Adjusting the minimum direct gap of Si11Ge (Cm) by varying the biaxial strain in the (001) plane

In this example we ask at which biaxial strain in the (001) plane the minimum direct gap of Si11Ge (Cm) reaches 0.936 eV, within 0.007 eV. We answer the question with calculations using r2SCAN in GPAW 26.7.0. The available settings are limited to -2.4, -1.6, -0.8 and 0 %, and the answer must be sought among these.

A first calculation is made at -1.6 %. The result is 0.914 eV.

So far the result is too low. To find out which direction raises it, we try 0 % and obtain 0.849 eV.

If we draw a straight line through the last two runs, it meets the target at roughly -2.14 %. We therefore take the nearest available setting, -2.4 %, and obtain 0.948 eV.

The search ends without a setting that meets the tolerance. The target of 0.936 eV lies between the results for -2.4 % and -1.6 %, which are neighbouring settings, but neither result is close enough. The closer of the two is -2.4 %, with 0.948 eV. A straight line between the two results reaches the target at about -2.12 %.